The search runs over 13 sheets that contain bromine. The target band gap is 3.02 eV, within 0.10 eV. One candidate at a time gets an LDA calculation in GPAW 26.7.0.

We start from what earlier calculations give us. That is the mean nearest-neighbour distance of every candidate, listed below.

```
candidate	form	mean nearest-neighbour distance (Å)
MoPBr	single layer	2.48
CdBr2	turned 180°, Br over Br	2.73
PbBr2	single layer	2.99
GaSBr	single layer	2.43
HfBr2	single layer	2.70
CoRhS2Br2	single layer	2.30
ZrBr2	single layer	2.70
CuBr	single layer	2.43
NiSBr	single layer	2.26
TiBr2	single layer	2.55
CoSBr	single layer	2.24
CoWS2Br2	single layer	2.37
MgBr2	single layer	2.63
```

Here is a rule of thumb for sheets that contain bromine. When the mean nearest-neighbour distance is larger, the band gap is mostly larger, too. Earlier results support this, and we use it to choose. The search begins with CoWS2Br2. Its band gap is 0.00 eV. Below target. We go to CdBr2, with its larger mean nearest-neighbour distance of 2.73 Å, and get 3.03 eV. This meets 3.02 eV within the tolerance. So the search has found its crystal.